Screening crystals of two elements for a target effective electron mass

Which of 11 crystals of two elements has an effective electron mass of 0.629 mₑ, within 0.010 mₑ? To answer this, the effective electron mass of one candidate after another is calculated with GLLB-SC in GPAW. The calculations start from structures that had previously been relaxed with PBEsol. The table below gives the band gap of each candidate, taken from earlier calculations.

```
candidate    structure  band gap (eV)
BeTe       zinc blende           3.07
SnO2          I4_1/amd           3.86
Ca3P2            P-3m1           2.19
Cs3Sb            Fm-3m           2.67
SiTe2            I-42d           1.56
Ta2O5             Pmmn           4.46
BeTe          wurtzite           3.35
GeO2             I-42d           6.84
BaS          rock salt           4.43
Li3Bi            Fm-3m           1.15
CO2             P3_221          10.06
```

In earlier results for crystals of two elements, candidates with a larger band gap have mostly had a larger effective electron mass. This is used here to narrow the choice.

1. Starting with BaS, we obtain 0.456 mₑ.
2. To raise the value toward the target, we move to a larger band gap with GeO2, whose band gap is 6.84 eV. Its result is 0.554 mₑ.
3. Since the last result is too low, CO2 is chosen next for its larger band gap of 10.06 eV. The calculation gives 1.306 mₑ.

The search for a crystal with a target of 0.629 mₑ stops here without a result. Judging from the computed values and the guiding rule, such a crystal would need a band gap between 6.84 eV and 10.06 eV, and no candidate left to try lies in that interval. The nearest value came from GeO2, which reached 0.554 mₑ.